Here I determine, with PBEsol calculations in the unnamed plane-wave code, the pressure at which TiH2 (I4/mmm) has a density of 4.09 g/cm³ within 0.01 g/cm³. The available settings are 0, 2.5, 5 and 7.5 GPa, and I have no runs between them.

The first run, at 0 GPa, gives 3.97 g/cm³.

So far the result is too low, and pressure raises the density. I therefore tried 5 GPa next and got 4.09 g/cm³.

With this, the search is done. The result is within the tolerance, and it took two runs.